## Matching a target density within crystals that contain indium

A crystal is sought among 11 crystals that contain indium whose density lies within 0.200 g/cm³ of 14.440 g/cm³. The candidates are calculated in turn with r2SCAN, run in GPAW 26.7.0. Known mean atomic masses of the candidates:

| candidate | structure | mean atomic mass (u) |
|---|---|---|
| Ga3InAs2N2 | Pm | 62.7 |
| AlIn3O6 | R3 | 46.7 |
| Li3In2 | R-3m | 50.1 |
| InAu2 | C2/m | 169.6 |
| AlIn2N3 | Cc | 49.8 |
| BaIn2AgIr | I4mm | 133.4 |
| GaInBi2 | R-3m | 150.6 |
| AlGa3In2As6 | Cm | 76.3 |
| GaInTe2 | I222 | 109.9 |
| InS | wurtzite | 73.4 |
| In3AuAs2Se2 | P-4m2 | 106.2 |

Earlier results for crystals that contain indium show that those with a higher mean atomic mass mostly have a higher density. This guides the choice of candidates.

The first candidate is Ga3InAs2N2. Its density comes out as 5.816 g/cm³. The value is too low. Moving to a higher mean atomic mass, we calculate GaInBi2, whose mean atomic mass is 150.6 u, and obtain 8.861 g/cm³. This is too low, so a crystal with a higher mean atomic mass is taken next: InAu2, with 169.6 u. It gives 14.459 g/cm³. With a result this close to 14.440 g/cm³, this crystal is the one looked for, and the search is complete.